**Finding a crystal with a target density among crystals of space group P-6m2 that contain iridium**

The aim is to find, among 13 crystals of space group P-6m2 that contain iridium, one with a density of 6.7 g/cm³ to within 0.4 g/cm³. I compute the density for one candidate at a time using r2SCAN in the unnamed code. I use the known mean atomic mass of the candidates, given below, to guide the search.

```
candidate    mean atomic mass (u)
Cr3Co3Ir2                      90
IrMo3                         120
Al6RhIr                        57
Cu6RhIr                        85
ZrIr6Si3Ge3                   119
Ir3Ru3W2                      156
NiIr11                        181
Ag3Ir                         129
IrRu3                         124
Ir4SiGe                       145
Au2PtIr                       195
Ag6RhIr                       118
PtIr3                         193
```

Among crystals of space group P-6m2 that contain iridium, a higher mean atomic mass has mostly gone with a higher density in earlier results, and I rely on this to choose among the candidates.

A first calculation for Ag3Ir yields 13.2 g/cm³.

Too high. A crystal with a lower mean atomic mass comes next, namely Al6RhIr at 57 u, which gives 6.7 g/cm³.

This crystal matches the target of 6.7 g/cm³ within the tolerance, so it is the one I was looking for. The search took two runs.